# Identification of a crystal with a specified mean nearest-neighbour distance among crystals that contain sulfur

Among 9 crystals that contain sulfur, a crystal with a mean nearest-neighbour distance of 2.468 Å (tolerance 0.020 Å) was sought. Each candidate was calculated in turn with PET-OMAD-S in UPET 0.3.1. For all candidates, the mean atomic mass was available beforehand, as listed below.

\begin{tabular}{lrr}
\hline
candidate & structure & mean atomic mass (u) \\
\hline
Mg3Zn5S8 & Pm & 41 \\
MgZn2S3 & I-4m2 & 42 \\
GeSnS2 & Cmc2\_1 & 64 \\
Mg2TeS & R3m & 52 \\
CdPbS2 & P-4m2 & 96 \\
SrHg4S5 & R-3m & 105 \\
TiMoSeS & P3m1 & 64 \\
In2GeTe2S2 & I-4m2 & 89 \\
RbKS3 & Cmc2\_1 & 44 \\
\hline
\end{tabular}

Among crystals that contain sulfur, earlier data showed mean atomic mass and mean nearest-neighbour distance mostly rising together: a higher mean atomic mass usually meant a larger mean nearest-neighbour distance. Candidates were picked accordingly.

1. Run one was done for CdPbS2 and gave 2.614 Å.
2. With the result too high, the search moved to a lower mean atomic mass: GeSnS2 (64 u), which gave 2.469 Å.

This crystal satisfied the criterion, and the search was closed.